Target: a lattice parameter a of 2.609 Å for AlB3N4 (Imm2), within 0.001 Å. Calculations with MACE-MPA-0+D3(BJ) in MACE search over pressure. The search is limited to runs at 0, 1.5, 3, 4.5 and 6 GPa.

The search starts at 1.5 GPa and gets 2.621 Å. The current value is too high. As pressure usually shortens the lattice parameters, the search steps to 4.5 GPa and obtains 2.613 Å. A linear estimate from the last two runs puts the target near 6.0 GPa. The closest setting, 6 GPa, yields 2.609 Å. This is within tolerance. Result: 2.609 Å at 6 GPa, after three runs.